Screening crystals of space group P6/mmm for a chosen volume per atom

Among 12 crystals of space group P6/mmm, one with a volume per atom of 18.243 Å³, within 0.400 Å³, is sought. Candidates are calculated one at a time with PBE in GPAW. The mean atomic mass of each candidate is already known:

| candidate | mean atomic mass (u) |
|---|---|
| Zn | 65 |
| FeSi | 42 |
| NbP2 | 52 |
| ScNi5 | 56 |
| LaNi5 | 72 |
| Nb | 93 |
| YNi5 | 64 |
| KAs4IO6 | 47 |
| ScBe5 | 15 |
| BaSi2 | 64 |
| Ag2Bi | 142 |
| LaSi2 | 65 |

Among crystals of space group P6/mmm, a higher mean atomic mass mostly goes with a larger volume per atom, according to earlier results. The search uses this.

For ScNi5, the first candidate, the volume per atom is 12.888 Å³. The value is too low, so Nb is tried next for its higher mean atomic mass of 93 u. It gives 18.413 Å³. After two runs, Nb reaches the target with 18.413 Å³.